Finding the biaxial strain in the (110) plane at which TaN (I4_1md) reaches a given mean nearest-neighbour distance

For TaN (I4_1md), the mean nearest-neighbour distance depends on the biaxial strain in the (110) plane. Using PET-OMat-S in UPET, we search for the biaxial strain in the (110) plane that gives 2.1970 Å, within 0.0020 Å. Consider only -1.5, -1, -0.5 and 0 %, since runs at any other setting are not possible here.

The first run, at 0 %, gives 2.2316 Å. With the value too high, the next setting is chosen on the side indicated by the fact that stretching a crystal usually moves its atoms apart. This is −0.5 %, and the result is 2.2205 Å. Drawing a straight line through the last two results puts the target near −1.56 %. The closest setting available is −1.5 %. It gives 2.1983 Å. The result is within the tolerance of the target value, so no further run is needed. The search took three runs.

The runs described above are listed below in the order in which they were made.

```
strain (%)  mean nearest-neighbour distance (Å)
0                                        2.2316
−0.5                                     2.2205
−1.5                                     2.1983
```